Screening crystals of space group Imm2 that contain phosphorus for a target shear modulus

Using SevenNet 0.13.0 with SevenNet-l3i5, the shear modulus is calculated for one of 12 crystals of space group Imm2 that contain phosphorus after another, until one comes within 3.00 GPa of 96.54 GPa.

Here are the candidates together with their formation energy, as found in earlier calculations.

\begin{tabular}{lr}
\hline
candidate & formation energy (eV/atom) \\
\hline
In8Sb6AsP & -0.133 \\
TaNbAsP & -0.798 \\
Nb2AsP & -0.849 \\
Nb6AsP5 & -0.944 \\
TaNb5As2P4 & -0.874 \\
AlGa2P2N & -0.432 \\
AlGaInP3 & -0.422 \\
Ta2AsP & -0.727 \\
TaNbP2 & -0.973 \\
Al2Ga3As2P3 & -0.467 \\
In3As2P & -0.241 \\
In5Sb2As2P & -0.180 \\
\hline
\end{tabular}

For crystals of space group Imm2 that contain phosphorus, earlier results point to a simple pattern: the formation energy and the shear modulus tend to move in opposite directions. A higher formation energy mostly means a lower shear modulus, and the choice follows from that.

The first crystal calculated is TaNb5As2P4. Its shear modulus is 91.79 GPa. To bring the value up, a crystal with a lower formation energy is needed. Nb6AsP5, with a formation energy of -0.944 eV/atom, gives 97.80 GPa. This is the crystal that was being looked for, so the search ends here.